**Control of the biaxial strain in the (100) plane to set the density of AlGaInAs3 (Imm2)**

The target is a density of 4.72 g/cm³ ± 0.01 g/cm³ for AlGaInAs3 (Imm2). The biaxial strain in the (100) plane is varied and each setting is evaluated with PET-OMAD-S in UPET. Calculations are available only at the following settings: -1.5, 0, +1.5 and +3 %.

Starting at 0 %, the calculation returns 4.92 g/cm³.
It is known that stretching a crystal usually lowers its density. As the value so far is too high, the search moves to +3 %, which gives 4.72 g/cm³.
The target of 4.72 g/cm³ is thus reached within tolerance after two runs.